This section follows a search for the biaxial strain in the (0001) plane that brings the band gap of ScInN2 (R-3m) to 0.96 eV, with a tolerance of 0.01 eV, based on PBE runs in CP2K 2026.2. Each structure entered these calculations after a prior relaxation with PBEsol. Runs are available at -1, 0, +1 and +2 % and at no other settings, which means the setting in question can only be one of these.

The initial run is made at 0 % and gives 1.04 eV.

As the result is too high and the direction of change is not yet known, the next run is placed at +1 %, which yields 1.11 eV.

A linear estimate from the last two results places the target near -1.1 %. The closest setting available is -1 %, where the value is 0.95 eV.

That is close enough to 0.96 eV to fall within the tolerance, and no further runs were needed.

Taken together, the runs described above are summarized below in the order of their execution.

```
strain (%)  band gap (eV)
0                    1.04
1                    1.11
-1                   0.95
```